The density of AlInPt (half-Heusler) should come to 9.020 g/cm³, within 0.010 g/cm³. Calculations in UPET 0.3.1 with PET-OMat-S show at which biaxial strain in the (001) plane this happens. Runs are possible only at 0, +1.2, +2.4 and +3.6 %.

At 0 %, the first result is 9.268 g/cm³. Because stretching a crystal usually lowers its density, a value that is too high calls for a step toward +2.4 %. That run yields 9.099 g/cm³. A straight line through the last two runs reaches the target near +3.5 %. The nearest available setting is +3.6 %, which gives 9.014 g/cm³. This meets the target of 9.020 g/cm³ within the tolerance, and the search stops.